The goal is the strain along [111] under uniaxial stress at which SiGe (zinc blende) has a uniaxial stress of 3.156 GPa, to within 0.300 GPa. Runs use PBEsol in GPAW. Runs are only possible at the settings -2, -1, +1 and +2 %.

A first run at −2 % yields −3.269 GPa. So far the result is too low. It is known that more stretching needs more tensile stress, so +1 % is the next setting to try. It gives 1.592 GPa. A linear estimate from the last two points puts the target near +2.0 %. We run at +2 %, the closest setting, and get 3.144 GPa. That is close enough to the target of 3.156 GPa, and no further runs are needed.